I wanted to know at which pressure the lattice parameter b of SrZrAl2O6 (Imm2) would come to 7.478 Å, within 0.004 Å. This was worked out with CHGNet 0.3.0 calculations in the chgnet package. For this question, the available settings were 0, 1.5, 3 and 6 GPa, and each run used one of these values.

A first run was made at 0 GPa. It gave 7.503 Å.

At this point the value was too high. From physics, pressure usually shortens the lattice parameters. Following this, 3 GPa was run next and gave 7.460 Å.

From a straight line through the two most recent runs, the target lay at about 1.7 GPa. The next run was made at 1.5 GPa, the nearest available setting, and gave 7.480 Å.

Since this lay within the tolerance, no further runs were needed, and three runs had been made in total.